### Finding the biaxial strain in the (001) plane that gives Al2Ni3Ag3 (Pmm2) a chosen in-plane stress

Goal: find the biaxial strain in the (001) plane at which the in-plane stress of Al2Ni3Ag3 (Pmm2) equals -1.63 GPa to within 0.30 GPa. Method: PBE calculations in VASP 6.6.1. Only the following settings can be used in a run: -2, -1, +1 and +2 %.

The first run, at +2 %, gives 3.07 GPa. The next run uses +1 % and gives 1.59 GPa. This choice follows from two facts: the value so far is too high, and more stretching needs more tensile stress. A straight line through the last two runs reaches the target at about -1.2 %. The nearest available setting is -1 %, and it gives -1.76 GPa. This result is within the tolerance, and the search ends after three runs.